The question was at which share of Cd replaced by Ba the density of CdF2 (fluorite) came to 6.21 g/cm³, within 0.07 g/cm³. This was answered by LDA calculations in Quantum ESPRESSO. We could run the calculations at 0, 25, 50, 75 and 100 %, and at no other settings.

A first calculation at 100 % gave 5.19 g/cm³. The first run had used a setting at one end of the range, and its result was too low. Only settings on one side were left, so 50 % came next. It gave 5.87 g/cm³. The last two results, joined by a straight line, put the target near 25 %. The next run was at 25 %, the closest available, and gave 6.23 g/cm³. The search ended here, since the result was inside the tolerance. Total: three runs.